## Finding a wanted volume per atom among crystals that contain tantalum

Which of 12 crystals that contain tantalum has a volume per atom of 16.0 Å³, within 0.3 Å³? I calculate the volume per atom with PET-OMAD-S in UPET, one candidate at a time. I do not need to calculate the mean atomic mass. It is known for all candidates and listed here.

```
candidate         mean atomic mass (u)
TaNb4N5 (R-3m)                    62.3
Ta2VC3 (Immm)                     74.8
TiTaCu2 (Pmmm)                    89.0
Ta2CN (Pmma)                      97.0
Ta3Au (Fm-3m)                    185.0
TaNbSi (Fmmm)                    100.6
Ta4NbC5 (I4/mmm)                  87.7
TaAl2BiO8 (P2)                    47.7
TaW3 (Cmmm)                      183.1
TiTaC2 (P4/mmm)                   63.2
TaNb (Cmmm)                      136.9
TaNb2N3 (Pmn2_1)                  68.1
```

Earlier results for crystals that contain tantalum show that those with a higher mean atomic mass mostly have a larger volume per atom. I use this to guide my choice.

I begin the search with TiTaCu2 and obtain a volume per atom of 14.1 Å³. The result lies below the target. Next I take TaNbSi, with a higher mean atomic mass of 100.6 u, and obtain 15.9 Å³. This candidate is the one I wanted, found after two runs.